Setting the volume per atom of ZnTe (P6_3mc) with the pressure: a worked example

In this example we search for a value of the pressure. At that value, the volume per atom of ZnTe (P6_3mc) should be 27.315 Å³, give or take 0.090 Å³. We use Stillinger-Weber in LAMMPS for every run. Only the following settings can be chosen for a run: 0, 1, 2 and 4 GPa.

Our starting point is 0 GPa. There the calculation gives 28.385 Å³.

The current value is too high. Here the physics helps, since pressure lowers the volume per atom. The next setting is therefore 2 GPa. It gives 27.371 Å³. That is what we wanted. The target of 27.315 Å³ is reached within the tolerance, and the search ends after two runs.